Target: a volume per atom of 21.096 Å³, within 0.030 Å³, for Pt4Te2Se3S3 (Pm). Setting varied: strain along [100] under uniaxial stress. Method: vdW-DF-C09 in SIESTA 5.4.2. Only the settings 0, +1.5, +3 and +4.5 % can be computed.

Run one, at +1.5 %: 20.671 Å³.

The current value is too low, and stretching a crystal usually gives it more volume. This points to +3 % as the next setting. It gives 20.872 Å³.

A straight line through the two latest results meets the target near +4.7 %, so the next run uses +4.5 % and gives 21.076 Å³.

This matches the target within the tolerance. The search ends here, after three runs.